The aim is to find, among 8 crystals of space group Pmmm that contain silicon, one whose density of states near the Fermi level comes to 0.493 states/eV per atom, within 0.003 states/eV per atom. I ran SCAN in VASP 6.6.1 for one candidate at a time. The structures used here had already been relaxed with PBE. I already had the mean atomic mass of each candidate. The list follows.

```
candidate,mean atomic mass (u)
TiTaSi2,71.25
Ti2SiGe,49.11
Ti3TaSi2Ge2,65.75
TiVSi2,38.74
HfTiSi2,70.63
Cu3SiTe,69.26
TiNbSi2,49.24
Ti3NbSi4,43.61
```

For crystals of space group Pmmm that contain silicon, the earlier data suggest a pattern: the mean atomic mass and the density of states near the Fermi level mostly move in opposite directions. So when I needed a lower density of states near the Fermi level, I looked at candidates with a higher mean atomic mass.

The search began with TiNbSi2, which gave a density of states near the Fermi level of 0.541 states/eV per atom. To bring the value down, I turned to a crystal with a higher mean atomic mass. That was Ti3TaSi2Ge2, at 65.75 u, which gave 0.542 states/eV per atom. The result for Ti3TaSi2Ge2 moved away from the target, against the rule of thumb, so the mean atomic mass is not all that counts here. I carried on with the search regardless. To bring the value down, I turned to a crystal with a higher mean atomic mass. That was TiTaSi2, at 71.25 u, which gave 0.494 states/eV per atom. The value is close enough to 0.493 states/eV per atom, so this crystal is the one I wanted, found after three runs.